### Finding the biaxial strain in the (100) plane that gives FeNi4Ir2Ge (P4/mmm) a set mean nearest-neighbour distance

For FeNi4Ir2Ge (P4/mmm), the biaxial strain in the (100) plane that gives a mean nearest-neighbour distance of 2.5058 Å, within 0.0020 Å, is sought with PBE calculations in the unnamed code. Only the settings -1.5, -1, -0.5 and 0 % are available for runs.

A first calculation at 0 % yields 2.5388 Å. It is known that stretching a crystal usually moves its atoms apart. With the current value too high, the next setting is -1 %, giving 2.5164 Å. The last two runs, joined by a straight line, point to about -1.47 %. -1.5 % is the closest available and gives 2.5050 Å. That is close enough to 2.5058 Å, within tolerance, so no further run is made.